We want a crystal with a minimum optical phonon frequency of 84 cm⁻¹, within 2 cm⁻¹, from a list of 8 crystals of space group Cm. Method: PET-OMat-S, program: UPET, one candidate per run.

Below is the bulk modulus per candidate, as found in earlier calculations.

```
candidate,bulk modulus (GPa)
AlIn6As5N2,60.87
In4SbAs2P,46.07
Sc2FeBiO6,53.54
Al5Co4Au,141.77
AlGa2In2As5,55.38
AlGa2As2N,80.62
Al3InBi3As,42.13
YSc2In3N6,161.11
```

Earlier work on crystals of space group Cm suggests a rule of thumb: where the bulk modulus is higher, the minimum optical phonon frequency is mostly higher too. We follow it here.

First candidate: In4SbAs2P, with a minimum optical phonon frequency of 37 cm⁻¹. That falls short. Trying a higher bulk modulus with Al5Co4Au (141.77 GPa) gives 92 cm⁻¹. The last result is above the target, so the search moves to a lower bulk modulus. AlGa2As2N, with 80.62 GPa, gives 83 cm⁻¹. That settles it: this is the crystal we were looking for.